**Finding the biaxial strain in the (001) plane that gives a target minimum direct gap for WSe3 (P4/ncc)**

Calculations with rev-vdW-DF2 in CP2K were used to find the biaxial strain in the (001) plane at which the minimum direct gap of WSe3 (P4/ncc) is 0.25 eV, within 0.01 eV. Geometries come from an earlier relaxation with PBE+D3(BJ). Only -3, -2, -1 and 0 % can be run, and nothing in between.

At 0 % the result is 0.38 eV. Result of the first run is too high, and it was taken at the outermost setting. The search therefore continues on the only side left, with -2 %, giving 0.30 eV. Fitting a line through the last two results puts the target near -3.2 %. I ran the nearest setting, -3 %: 0.25 eV. The target was 0.25 eV, and this result is within the tolerance, which ends the search.